Selecting among crystals of space group Pm by mean nearest-neighbour distance

The aim is to find, among 12 crystals of space group Pm, one whose mean nearest-neighbour distance equals 2.79 Å within 0.03 Å. Candidates are calculated one at a time with PBE, using VASP 6.6.1. For each candidate, the mean atomic mass is available in advance, as listed below.

```
candidate	mean atomic mass (u)
NiPtSiGe	89
Sn2BiSb3Te8	131
ZrTiW2Si4	77
Al4AsP3	34
GaIn3Sb4	113
ZrTi3Al3Ga	48
Ce2Br3Cl3	78
TiNiMo2Si4	51
Ta3Nb3S4O4	72
AlGa4In3As8	78
Sc4AlGa3N8	33
InSbTe2Se	114
```

Earlier results for crystals of space group Pm show that those with a higher mean atomic mass mostly have a larger mean nearest-neighbour distance. This guides the choice of candidates. The calculation begins with Sn2BiSb3Te8 and yields 3.03 Å. This is above the target, so a crystal with a lower mean atomic mass is next: GaIn3Sb4, with 113 u. It gives 2.79 Å. It is the crystal that was looked for, and the search ends here.